The aim here is to find, among 12 crystals that contain nickel, one with a linear thermal expansion coefficient at 300 K of 12.3 ×10⁻⁶/K to within 0.2 ×10⁻⁶/K. Each candidate gets its own PET-OMAD-S calculation in UPET, one after the other. We already have the Debye temperature for all candidates from earlier work, as follows.

| candidate | structure | elastic Debye temperature (K) |
|---|---|---|
| YScNi2Bi2 | P-4m2 | 296.05 |
| NiP2 | Pa-3 | 571.05 |
| Ni4Si5Ge3 | P-43m | 361.33 |
| Ni4W | I4/m | 419.68 |
| ZnNi | P4/mmm | 424.93 |
| LuNi2Sn | Heusler | 266.94 |
| LuNi2 | cubic Laves | 308.15 |
| HfNi2Sn | Heusler | 287.59 |
| ScAl2Ni3 | P-3m1 | 430.59 |
| InNiBi | half-Heusler | 211.21 |
| ScNiBi | half-Heusler | 312.75 |
| NiRh3 | P-6m2 | 441.18 |

Among crystals that contain nickel, a higher Debye temperature has mostly gone with a smaller linear thermal expansion coefficient at 300 K in earlier results, so that is our guide here.

Starting with Ni4Si5Ge3, we get a linear thermal expansion coefficient at 300 K of 11.5 ×10⁻⁶/K. The result is below the target, so the next pick has a lower Debye temperature. That is LuNi2, with 308.15 K, and it gives 12.2 ×10⁻⁶/K. With that, we have found the crystal we wanted, and no further candidates need checking.